Among 11 crystals that contain zirconium, we search for one whose density equals 7.6 g/cm³ to within 0.1 g/cm³. Each candidate is calculated in turn with PBEsol in VASP 6.6.1. The known mean atomic mass of each candidate is shown below.

```
candidate,structure,mean atomic mass (u)
Zr2InN,P6_3/mmc,77.82
Ca3Zr3Sn2C2,P-4m2,65.53
Zr2V2SiGe,P4mm,64.17
ZrAlCu2,Heusler,61.32
Zr2TiWSi4,Pm,65.81
ZrSiC2,Cm,35.83
Zr2TaMoB8,Pmmm,45.49
ZrSiGe2O8,P2/m,32.71
Zr3GeO8,P-43m,39.52
ZrHfCo4Si2Ge2,Amm2,70.69
LaZrCoAu,Amm2,121.51
```

The choice of candidates is guided by earlier results for crystals that contain zirconium, in which a higher mean atomic mass usually came with a higher density.

We begin with ZrSiGe2O8, for which the calculation gives 5.5 g/cm³. This is too low, so a crystal with a higher mean atomic mass is chosen next: Zr2TiWSi4, with a mean atomic mass of 65.81 u. It gives 7.0 g/cm³. Drawing a straight line through the two most recent results, the target corresponds to a mean atomic mass of roughly 79.05 u. Of the candidates left, Zr2InN (77.82 u) is nearest, and its result is 7.6 g/cm³. Since this result falls within the tolerance, this is the crystal that was sought, found after three runs.